**Density of CuO (P4_2/mmc) as a function of biaxial strain in the (100) plane**

This search looks for the biaxial strain in the (100) plane that gives CuO (P4_2/mmc) a density of 5.948 g/cm³, with a tolerance of 0.010 g/cm³. All runs use SevenNet-0 in SevenNet 0.13.0. Runs are available only at 0, +1.5, +3 and +4.5 %.

Starting at +4.5 % gives a value of 5.713 g/cm³. So far the value was too low. The next setting, +3 %, lies on the side indicated by the fact that stretching a crystal usually lowers its density. Its result was 5.801 g/cm³.

A linear estimate points to roughly +0.5 %, so the next run is at the nearest setting, 0 %. It gives 5.946 g/cm³. This meets the target of 5.948 g/cm³ within the tolerance, and the search stops after three runs.